# Screening crystals of space group R-3m that contain sulfur for a target formation energy

Among 8 crystals of space group R-3m that contain sulfur, we seek one whose formation energy equals -0.2984 eV/atom within 0.0200 eV/atom, evaluating the candidates one after another with TPSS in VASP.

The mean nearest-neighbour distance of each candidate is known from earlier calculations and is listed in the following table.

```
candidate  mean nearest-neighbour distance (Å)
Cd2SeS                                    2.78
CsIrS2                                    2.62
CdPbS2                                    2.82
Ni2SeS                                    2.38
KSbS2                                     2.90
RbIrS2                                    2.59
KBiS2                                     2.95
KYS2                                      2.88
```

Among crystals of space group R-3m that contain sulfur, a larger mean nearest-neighbour distance has mostly gone with a lower formation energy in earlier results, which helped direct the search.

For the first candidate, KBiS2, the calculation gives -0.8489 eV/atom.

With the result too low, the search moves to Cd2SeS, whose mean nearest-neighbour distance of 2.78 Å is smaller, and obtains -0.5200 eV/atom.

A linear estimate from the last two results places the target near a mean nearest-neighbour distance of 2.67 Å, so we take CsIrS2, the closest remaining candidate at 2.62 Å, which yields -0.2936 eV/atom.

The search thus ends with this crystal as the one that was sought.